Search over biaxial strain in the (11-20) plane for a chosen band gap of ZnS (P6_3mc)

Question: at which biaxial strain in the (11-20) plane does the band gap of ZnS (P6_3mc) reach 2.117 eV, within 0.007 eV? Answered with PBEsol calculations in VASP 6.6.1. Calculations can be done at -0.8, 0, +0.8 and +1.6 % only.

Starting at 0 %, the result is 2.096 eV. Below target. To find the direction, a second run at +1.6 %: 1.906 eV. That went the wrong way. Trying -0.8 % instead gives 2.114 eV. This is within the tolerance, so the search ends.